# Searching crystals that contain hafnium for a given mean nearest-neighbour distance

The mean nearest-neighbour distance is to be 2.160 Å, within 0.020 Å, for one of 12 crystals that contain hafnium. Candidates are calculated singly with r2SCAN, using VASP. For every candidate the mean atomic mass is known in advance:

```json
[
  {"candidate": "La2HfTiO7 (Imma)", "mean atomic mass (u)": 56},
  {"candidate": "Hf3Nb5C7N (Amm2)", "mean atomic mass (u)": 69},
  {"candidate": "Hf2TiVO8 (P2)", "mean atomic mass (u)": 49},
  {"candidate": "BaCaHf2O6 (Amm2)", "mean atomic mass (u)": 63},
  {"candidate": "ZrHfTi2O8 (P422)", "mean atomic mass (u)": 41},
  {"candidate": "Zr2HfNbSi4 (Pm)", "mean atomic mass (u)": 71},
  {"candidate": "Hf2Ta3C5 (I4/mmm)", "mean atomic mass (u)": 96},
  {"candidate": "ZrHfTi2N4 (Cm)", "mean atomic mass (u)": 53},
  {"candidate": "ZrHf2GeO8 (P-42m)", "mean atomic mass (u)": 54},
  {"candidate": "ZrHf5N6 (P-6m2)", "mean atomic mass (u)": 89},
  {"candidate": "MgHfHg6 (P-6m2)", "mean atomic mass (u)": 176},
  {"candidate": "HfGa2 (P6/mmm)", "mean atomic mass (u)": 106}
]
```

In earlier results for crystals that contain hafnium, the mean atomic mass and mean nearest-neighbour distance mostly rise together, a higher mean atomic mass going with a larger mean nearest-neighbour distance. This shapes the choice.

1. The first candidate is Hf3Nb5C7N. Its mean nearest-neighbour distance comes out at 2.236 Å.
2. Too high. We therefore take BaCaHf2O6, whose mean atomic mass is lower (63 u), and obtain 2.152 Å.

We have found the crystal matching 2.160 Å, after two runs.